This section searches for the biaxial strain in the (001) plane that brings the band gap of ZrHfO4 (I-4m2) to 4.08 eV, within 0.03 eV. All runs use PBE in Elk 10.4.9. Before these calculations, we relax the crystal structures with PBEsol. Our runs are limited to the settings -1.5, 0, +1.5 and +3 %.

The search starts at +1.5 %, where the result is 3.93 eV. The result falls short of the target. To find the direction, we need a second run, and at +3 % it gives 3.75 eV. A linear estimate from the last two points puts the target at about +0.3 %. The closest setting available is 0 %, and it yields 4.09 eV. This meets the target of 4.08 eV within the tolerance, and the search finishes after three runs.

The following table summarises each run of this search in the order it takes place.

```
strain (%)	band gap (eV)
1.5	3.93
3	3.75
0	4.09
```